# Finding the biaxial strain in the (001) plane that sets the mean nearest-neighbour distance of AlP (zinc blende)

At which biaxial strain in the (001) plane does the mean nearest-neighbour distance of AlP (zinc blende) reach 2.402 Å, within 0.002 Å? Calculations with PET-OMat-S in UPET 0.3.1 answer this. Only the values -2, -1, 0, +1 and +2 % can be sampled in the calculations.

The first run, at 0 %, gives 2.385 Å. The value so far is too low. We know that stretching a crystal usually moves its atoms apart. The next run therefore used +2 %. It gave 2.401 Å. This result lies close enough to the target of 2.402 Å. The search stops after two runs.